## Finding the pressure at which CaCu2Si2 (I4/mmm) reaches a target change in volume per atom

At what pressure does CaCu2Si2 (I4/mmm) reach a change in volume per atom of -4.3 %, within 0.3 %? Calculations with PET-OMat-S in UPET can answer that, as follows. The set of settings is fixed at 2, 4, 6 and 8 GPa, and runs outside that set are not possible.

A first run at 2 GPa comes out at -2.2 %. The first run used a setting at one end of the range, and its value came out too high. That leaves only the settings on one side, so the next run uses 4 GPa. It gives -4.1 %. That is within tolerance of the target, so the search stops here.